**Searching films that contain zirconium for a chosen density of states near the Fermi level**

This search goes through 10 films that contain zirconium to find one with a density of states near the Fermi level of 0.88 states/eV per atom, within 0.04 states/eV per atom. The density of states near the Fermi level is calculated with PBE in Quantum ESPRESSO, one candidate at a time.

Before we start, let's look at the mean nearest-neighbour distance of each candidate, as found in earlier calculations.

| candidate | crystal structure | film | mean nearest-neighbour distance (Å) |
|---|---|---|---|
| ZrHfTi2N4(11-20) | R-3m | 7.8 Å | 2.0720 |
| ZrMnInAu(110) | P4mm | 4.9 Å | 2.7345 |
| ZrHfTiN3(010) | Imm2 | 9.0 Å | 2.1468 |
| ZrC(110) | rock salt | 10.0 Å | 2.2394 |
| Cs2ZrAsP(100) | Immm | 10.4 Å | 2.9203 |
| Zr3Ru2WSi3(010) | Amm2 | 11.9 Å | 2.5757 |
| ZrHf2CN2(001) | I4/mmm | 20.8 Å | 2.2610 |
| Zr3Hf(10-11) | – | 10 Å, Hf at the surface | 3.0589 |
| CaZrSb2(11-20) | R-3m | 6.3 Å | 2.9413 |
| ZrHf(10-10) | R-3m | 6.4 Å | 3.0050 |

For films that contain zirconium, earlier results show a common pattern: when the mean nearest-neighbour distance is larger, the density of states near the Fermi level is mostly higher as well. Let's use that to pick candidates.

The first candidate is ZrHfTiN3(010), and its density of states near the Fermi level comes out as 0.48 states/eV per atom. Because the result is too low, we choose Zr3Ru2WSi3(010), whose mean nearest-neighbour distance of 2.5757 Å is larger. Its result is 0.65 states/eV per atom. That falls short, so the next candidate is Cs2ZrAsP(100), with a larger mean nearest-neighbour distance of 2.9203 Å. Its result is 0.87 states/eV per atom. This is the crystal we were looking for, so the search is finished.